A search among crystals that contain aluminium for a chosen band gap

Among 15 crystals that contain aluminium, I wanted to find one with a band gap of 0.4 eV, allowing 0.1 eV. Rather than calculating all of them, I computed the band gap with LDA in SIESTA for one candidate after another. The crystal structures used here had previously been relaxed with rev-vdW-DF2.

I list here the mean atomic mass of the candidates, a quantity already available for all of them.

```
candidate   structure  mean atomic mass (u)
AlBAs2           C2/m                  46.9
AlInPBr          P4mm                  63.2
AlGe2SbS5        P3m1                  50.5
AlB3SbN3         Imm2                  27.9
AlBN2            Pmma                  16.5
TaAlPb2O6      P4/mmm                  71.8
AlSb2PTe5       P-3m1                 104.4
Al2Ge2O5        P-3m1                  31.0
AlBN2            C2/m                  16.5
AlBN2           P-6m2                  16.5
Al2B4Sb3N3       P3m1                  42.0
Al2B4P3N3        P3m1                  19.3
Al2B4As3N3       P3m1                  30.3
AlIn3B2N6        Amm2                  39.8
AlB3PN3          Imm2                  16.6
```

In earlier results for crystals that contain aluminium, the mean atomic mass and the band gap have mostly moved in opposite directions, a higher mean atomic mass going with a smaller band gap. I follow this trend in picking the next candidate.

The search starts with AlInPBr. Its band gap is 0.0 eV. This is too low, so I turned to a crystal with a lower mean atomic mass: AlGe2SbS5, whose mean atomic mass is 50.5 u. It gives 0.4 eV. That matches the target of 0.4 eV, and the search among the crystals is complete.